We searched 13 crystals of space group P3m1 for one with a minimum optical phonon frequency of 40.11 cm⁻¹, within 5.00 cm⁻¹. Each candidate was calculated in turn with PBEsol in GPAW. The candidates and their volume per atom, taken from earlier calculations, are given below.

| candidate | volume per atom (Å³) |
|---|---|
| CdHgSeS | 26.783 |
| Ga2InAs3 | 24.692 |
| TaNbMo | 16.722 |
| LaAlAsP | 28.002 |
| ScAl2N3 | 11.730 |
| BaSiBH | 15.537 |
| Al2PN | 15.007 |
| MgCdTeS | 28.378 |
| MgZnPI | 27.801 |
| CuAgCl2 | 21.429 |
| SrAlSnH | 21.535 |
| Cd6TeSe3S2 | 27.747 |
| Ge2SnS3 | 20.608 |

Earlier results for crystals of space group P3m1 show that those with a larger volume per atom mostly have a lower minimum optical phonon frequency. We used this to guide the choice.

The first candidate is ScAl2N3. Its minimum optical phonon frequency is 117.40 cm⁻¹.

To lower the result, we chose Ge2SnS3, whose volume per atom is larger (20.608 Å³). This gives 49.73 cm⁻¹.

A straight line through the last two results puts the target at a volume per atom of about 21.870 Å³. Of the remaining candidates, SrAlSnH comes nearest (21.535 Å³). It gives 110.63 cm⁻¹.

The result for SrAlSnH runs against the expected trend. So the volume per atom does not fully determine the outcome. To lower the result, we chose MgCdTeS, whose volume per atom is larger (28.378 Å³). This gives 37.82 cm⁻¹.

Its value matches 40.11 cm⁻¹ within the tolerance, so this crystal is the one we looked for.